Question: at what biaxial strain in the (010) plane is the volume per atom of Si3Ge2SnN8 (Pm) equal to 11.7 Å³, within 0.1 Å³? Method: PBE calculations with the unnamed code. Only the settings -2.4, -1.2, 0, +1.2 and +2.4 % are available for runs.

Start with 0 %: the result is 12.2 Å³.

The value is too high. Since stretching a crystal usually gives it more volume, the next setting to try is −1.2 %, which gives 11.9 Å³.

A straight line through the last two runs reaches the target at about −2.0 %. The nearest available setting is −2.4 %, which gives 11.7 Å³.

That is close enough to the target of 11.7 Å³, and we are done after three runs.

For reference, the table gives every run in the order in which it was done.

```
strain (%)	volume per atom (Å³)
0	12.2
-1.2	11.9
-2.4	11.7
```